### Search over share of Ga replaced by Al for a target mean nearest-neighbour distance of GaN (wurtzite)

For GaN (wurtzite), the share of Ga replaced by Al is varied until the mean nearest-neighbour distance comes to 1.9015 Å within 0.0020 Å. Method: WC, program: SIESTA. Calculations can be carried out at 0, 33.3, 50, 83.3 and 100 % and at no other settings.

Run 1, at 33.3 %: 1.9141 Å. The value is above the target. A second run at 50 % is made to find the direction and gives 1.9097 Å. A straight line through the last two runs reaches the target at about 81 %. The nearest available setting, 83.3 %, gives 1.9013 Å. This is within the tolerance, and the search ends.